I look among 10 crystals of two elements for one with a Sommerfeld coefficient of 2.6 mJ/(K²·mol of atoms) within 0.2 mJ/(K²·mol of atoms), calculating each candidate in turn with PBEsol+DMFT in w2dynamics. The geometries used here had been relaxed with r2SCAN in advance. The calculations assume a paramagnet at 600 K.

From earlier calculations, I already have the quasiparticle mass enhancement for every candidate:

| candidate | mass enhancement |
|---|---|
| Cr2B (I4/mcm) | 1.2 |
| Nb4O5 (P4_2/nmc) | 1.1 |
| TiW3 (Fm-3m) | 1.0 |
| Hf2Ni (I4/mcm) | 1.0 |
| VPt (Pmma) | 1.5 |
| TiAl5 (C2/m) | 1.2 |
| TiB (Cmcm) | 1.1 |
| CoNi3 (Cu3Au type) | 3.2 |
| TiAg3 (P6_3/mmc) | 1.7 |
| Mo2C (Pnnm) | 1.1 |

I chose candidates with this in mind: among crystals of two elements, earlier results show that the Sommerfeld coefficient is mostly larger where the quasiparticle mass enhancement is larger.

The first candidate is Nb4O5, with a Sommerfeld coefficient of 0.5 mJ/(K²·mol of atoms).

Since the value is below the target, I choose Cr2B, whose quasiparticle mass enhancement is larger at 1.2. Its result is 2.6 mJ/(K²·mol of atoms).

This is the crystal I was looking for.